# Search for the share of N replaced by P that gives BN (wurtzite) a target density

The question is at which share of N replaced by P the density of BN (wurtzite) reaches 2.94 g/cm³, within 0.03 g/cm³. Calculations with PBE in the unnamed plane-wave code answer it. Calculations can be performed at 0, 33.3, 66.7, 83.3 and 100 % and at no other setting.

The first run is made at 33.3 %. It gives 3.27 g/cm³. The result lies above the target. The direction of change is not yet known. A second run follows at 0 %. It gives 3.45 g/cm³.

By a straight line through the last two points, the target lies near 94 %. 100 % is the nearest setting available. It yields 2.95 g/cm³. The target of 2.94 g/cm³ is met within the tolerance. The search stops here.